Target volume per atom among crystals that contain calcium

Calculations with MACE-MPA-0+D3(BJ) in MACE are made one candidate at a time to find which of 11 crystals that contain calcium has a volume per atom of 24.81 Å³, within 0.60 Å³.

The candidates and their known mean atomic mass are as follows.

| candidate | structure | mean atomic mass (u) |
|---|---|---|
| BaCaZr2O6 | P4/mmm | 46 |
| BaCaHfSnO6 | F-43m | 57 |
| CaCl2 | Pnnm | 37 |
| SrCaLi8B4O12 | P2/m | 16 |
| SrCaHf2O6 | P4/mmm | 58 |
| BaCaHf2O6 | P4/mmm | 63 |
| CaTiO3 | cubic perovskite | 27 |
| BaCaTi2O6 | P4/mmm | 37 |
| CaSn3SeS3 | P4/mmm | 71 |
| NaCa2LiSi2H2O8 | P1 | 19 |
| CaMgPI | R3m | 56 |

In earlier results for crystals that contain calcium, the volume per atom is mostly larger when the mean atomic mass is higher. This relation is used to select the next candidate.

First, BaCaTi2O6 is calculated. Its volume per atom is 12.20 Å³. The result is too low. The next candidate, CaSn3SeS3, has a higher mean atomic mass (71 u) and gives 24.64 Å³. The result agrees with the target of 24.81 Å³ within the tolerance. The search ends with this crystal.